For LaAlO3 (cubic perovskite), runs with PBE in Quantum ESPRESSO search for the share of La replaced by Y that brings the band gap to 3.5 eV, within 0.1 eV. At settings other than 0, 25, 50, 75 and 100 %, no runs can be done.

First run: 25 %, giving 3.3 eV. Since the value is too low and a single run cannot tell the direction, 75 % is tried next, giving 3.0 eV.

That step went the wrong way, so 0 %, on the other side, is next. It gives 3.5 eV. The target of 3.5 eV is met within the tolerance, and the search is complete after three runs.